Which share of Ti replaced by Zr brings the entropy at 298 K of TiB2 (P6/mmm) to 11.7 J/(K·mol of atoms), within 0.2 J/(K·mol of atoms)? Calculations with PET-OMAD-S in UPET 0.3.1 can answer this. Runs are possible at 0, 33.3, 66.7 and 100 % and at no other settings.

At 0 %, the calculation gives 9.2 J/(K·mol of atoms). With the first run at the end of the available range giving a value that is too low, all remaining settings lie on one side of it. Of these, 33.3 % is tried next and gives 10.6 J/(K·mol of atoms). A straight line through the last two runs reaches the target at about 59 %. The nearest available setting is 66.7 %, which gave 11.6 J/(K·mol of atoms). This lies within the tolerance, so the search ends here.